The aim here is to find the strain along [0001] under uniaxial stress at which the volume per atom of Na2SrSnO4 (P-6m2) equals 16.388 Å³ to within 0.020 Å³. The calculations use PBE as implemented in VASP 6.6.1. Calculations are available only at -1.6, -0.8, 0, +0.8 and +1.6 %.

The initial run is made at -0.8 % and gives 16.462 Å³. It is known that stretching a crystal usually gives it more volume. Given a result that is too high, the search continued with -1.6 %, which gave 16.378 Å³. The result is close enough to 16.388 Å³ to lie within the tolerance, so the search stops here.